### Selecting among films that contain silver by their density of states near the Fermi level

The question here is which of 14 films that contain silver has a density of states near the Fermi level of 0.513 states/eV per atom to within 0.040 states/eV per atom. We calculate the density of states near the Fermi level candidate by candidate with r2SCAN, using the unnamed code.

The mean nearest-neighbour distance of each candidate is known from earlier calculations and is listed below.

```
candidate,crystal structure,film,mean nearest-neighbour distance (Å)
Ag2Pd7(10-11),P-31m,10.6 Å,2.7141
NaCr2Ag3O4(10-10),–,"10 Å, Na at the surface",2.0350
AgIrSi2(100),Pmn2_1,7.1 Å,2.3878
Th4AgHg(101),–,"9 Å, Hg at the surface",3.0960
Zn2Ag(10-10),P6_3/mmc,8.8 Å,2.5722
Ag3Au2(10-11),R-3m,9.9 Å,2.8309
Ti4Al5Ag(110),P4/mmm,4.0 Å,2.6774
In4CuAg(100),I422,10.2 Å,2.7351
CsAgF3(100),I4/mcm,9.5 Å,2.2513
Al2Ag3(111),–,"12 Å, Al at the surface",2.8332
Cr2CuAg3O4(10-10),–,"10 Å, Cu at the surface",2.0127
AlCoAg(110),I4mm,12.2 Å,2.4592
BaCuAgGe2(100),–,"9 Å, Cu at the surface",2.6670
Al5Ag(001),P2/m,6.9 Å,2.8329
```

Earlier results for films that contain silver show that those with a larger mean nearest-neighbour distance mostly have a higher density of states near the Fermi level, and we use this to guide the choice among them.

1. The search starts with Ti4Al5Ag(110), which gives 1.312 states/eV per atom.
2. The result exceeds the target, which points to a smaller mean nearest-neighbour distance. We therefore take NaCr2Ag3O4(10-10) (2.0350 Å) and obtain 0.284 states/eV per atom.
3. From a linear estimate based on the last two results, the target corresponds to a mean nearest-neighbour distance near 2.1781 Å. The closest remaining candidate is CsAgF3(100) (2.2513 Å), which yields 0.239 states/eV per atom.
4. Against expectation, the value for CsAgF3(100) moved away from the target, so the mean nearest-neighbour distance is only part of the picture. We continue nonetheless. Since the value is too low, the next candidate should have a larger mean nearest-neighbour distance. We chose AlCoAg(110), with 2.4592 Å, and found 0.506 states/eV per atom.

That result lies within the tolerance, which makes this crystal the one sought. The search took four runs in total.